Which of 10 crystals of four elements has a minimum direct gap of 2.394 eV, within 0.100 eV? We calculate the minimum direct gap one candidate at a time with r2SCAN in the unnamed code. Previous calculations supply the volume per atom for all candidates. We list them here.

| candidate | volume per atom (Å³) |
|---|---|
| MgZn3SeS3 (P3m1) | 21.12 |
| Rb2SiI5Br (I4mm) | 39.89 |
| Zn2GaAgSe4 (I-42m) | 23.76 |
| ScAlBi2O6 (R3) | 13.08 |
| ZnCdHg4S6 (Cm) | 24.70 |
| Zn4CdTe4Se (Imm2) | 28.56 |
| LuYSc2O6 (P4/mmm) | 12.56 |
| MgGe2TeO6 (Fm-3m) | 11.78 |
| KAl4IO6 (P6/mmm) | 20.53 |
| Li2YInO4 (I-4m2) | 11.70 |

We choose candidates using a trend from earlier results for crystals of four elements: where the volume per atom is larger, the minimum direct gap is mostly smaller.

We begin with ZnCdHg4S6 and obtain a minimum direct gap of 0.420 eV.

This is too low, so we move to a crystal with a smaller volume per atom: MgGe2TeO6, with 11.78 Å³. It gives 2.489 eV.

That makes this crystal the one we want, and we stop here.